# Finding the biaxial strain in the (0001) plane that gives MgSe (wurtzite) the right effective hole mass

The question is which biaxial strain in the (0001) plane gives MgSe (wurtzite) an effective hole mass of 0.54 mₑ, within a tolerance of 0.01 mₑ. Each step is a calculation with PBEsol, carried out in VASP. Because runs can only be performed at -2, -1, 0, +1 and +2 %, the question comes down to choosing among these settings.

At −2 %, the opening run comes out at 0.57 mₑ.

The search began at the edge of the range, where the result turned out too high. That narrowed the options to settings on one side only, and the following run, with −1 %, gives 0.54 mₑ.

With that, the target of 0.54 mₑ is met within the tolerance, and two runs turned out to be enough.